Selecting a crystal with a target work function from films with (10-10) faces that contain yttrium

Calculations with PBEsol in GPAW 26.7.0 are used to search 11 films with (10-10) faces that contain yttrium for one whose work function comes to 3.26 eV, allowing a deviation of 0.05 eV, with one candidate calculated at a time. Earlier calculations have already provided the mean nearest-neighbour distance for every candidate, and these values are collected below.

```
candidate        crystal structure                    film  mean nearest-neighbour distance (Å)
Cs5Na2Y7(10-10)                  –  8 Å, Na at the surface                                 3.51
YInBiTe3(10-10)                  –   8 Å, Y at the surface                                 2.97
Cs5K2Y7(10-10)                   –   8 Å, K at the surface                                 3.49
LiYSi(10-10)                 P-62m                  18.0 Å                                 2.74
YGaPt(10-10)                 P-62m                   6.3 Å                                 2.68
YGaPb(10-10)                 P-62m                   6.6 Å                                 2.87
CsY(10-10)                       –  8 Å, Cs at the surface                                 3.49
Y(10-10)                       hcp                   9.3 Å                                 3.41
YAgSi(10-10)                 P-62m                  18.0 Å                                 2.73
LuY(10-10)                    R-3m                   5.0 Å                                 3.22
Cs5Rb2Y7(10-10)                  –  8 Å, Rb at the surface                                 3.49
```

Previous results for films with (10-10) faces that contain yttrium suggest an opposing trend: where the mean nearest-neighbour distance is larger, the work function is mostly smaller, and the search draws on this.

The search begins with Cs5Rb2Y7(10-10), whose work function comes out as 2.34 eV. This falls short of the target, and the search therefore turns to a crystal with a smaller mean nearest-neighbour distance, namely YInBiTe3(10-10) (2.97 Å). Its result is 4.93 eV. From a straight line through the last two results, the target should correspond to a mean nearest-neighbour distance of roughly 3.31 Å, and the nearest remaining candidate, LuY(10-10) with 3.22 Å, gives 3.24 eV. It follows that this is the crystal being looked for, found after three runs.